The task is to find which of 11 crystals that contain germanium has a formation energy of −0.19 eV/atom, within 0.02 eV/atom. The formation energy is calculated for one candidate at a time with PBE+D3(BJ) in GPAW. The following table gives the known mean atomic mass of each candidate.

```
candidate      structure  mean atomic mass (u)
CrWGe2Te6             R3                114.67
Ga4GeTe8            C2/m                105.56
Ge4Te3S5              Pm                 69.47
Ge2Sn2TeSe3S4       P3m1                 72.95
GeSn3Se4S4          P3m1                 72.74
Ni2Ru3Si3Ge2        Cmmm                 65.01
Ge5Se9S             P3m1                 73.73
GeSn3Se8           P-3m1                 88.38
In2CdGeO6          P-6m2                 51.07
GaGeSnSb3S8           Pm                 63.06
GeSnSe3S              Cm                 76.72
```

Earlier results for crystals that contain germanium show that those with a higher mean atomic mass mostly have a higher formation energy. This guides which candidate to try next.

We start with GaGeSnSb3S8, which gives −0.29 eV/atom.

The result is below the target. We move to a crystal with a higher mean atomic mass, Ge4Te3S5 at 69.47 u, and obtain −0.20 eV/atom.

Since this matches −0.19 eV/atom within the tolerance, the search ends with this crystal.